Among 10 films that contain gallium, the aim is to find one with an ionisation energy of 5.71 eV, within 0.03 eV, by calculating the ionisation energy with HSE06 in VASP for one candidate after another. Prior to the calculations, PBE was used to relax the crystal structures.

For each candidate, earlier calculations give the band gap shown in the table.

<table>
<tr><th>candidate</th><th>crystal structure</th><th>film</th><th>band gap (eV)</th></tr>
<tr><td>AlGa3O6(100)</td><td>–</td><td>12 Å, Al at the surface</td><td>4.1</td></tr>
<tr><td>GaCuO2(11-20)</td><td>P6_3/mmc</td><td>7.6 Å</td><td>2.0</td></tr>
<tr><td>Al4GaSb5(11-20)</td><td>R3m</td><td>8.8 Å</td><td>1.3</td></tr>
<tr><td>AlGa2SbAs2(010)</td><td>Cm</td><td>8.4 Å</td><td>1.6</td></tr>
<tr><td>Ga2SbP(100)</td><td>Pmn2_1</td><td>8.3 Å</td><td>1.9</td></tr>
<tr><td>Sc4Al3Ga2N9(10-10)</td><td>–</td><td>8 Å, Ga at the surface</td><td>0.9</td></tr>
<tr><td>GaInSbAs(11-20)</td><td>R3m</td><td>8.8 Å</td><td>1.4</td></tr>
<tr><td>Ga3Sb2P(100)</td><td>I-4m2</td><td>8.5 Å</td><td>1.0</td></tr>
<tr><td>GaP(110)</td><td>zinc blende</td><td>7.8 Å</td><td>2.0</td></tr>
<tr><td>GaIn2As3(11-20)</td><td>P3m1</td><td>6.4 Å</td><td>1.1</td></tr>
</table>

Among films that contain gallium, a larger band gap has mostly gone with a higher ionisation energy in earlier results, and this guides the search.

To begin with, Al4GaSb5(11-20) is calculated and yields 5.21 eV.

With the result below the target, Ga2SbP(100) is chosen for its larger band gap of 1.9 eV. It gives 5.49 eV.

That is too low, so a crystal with a larger band gap comes next: GaCuO2(11-20), whose band gap is 2.0 eV. It gives 5.70 eV.

Since this is within the tolerance of the target value, this crystal is the one that was looked for, found after three runs.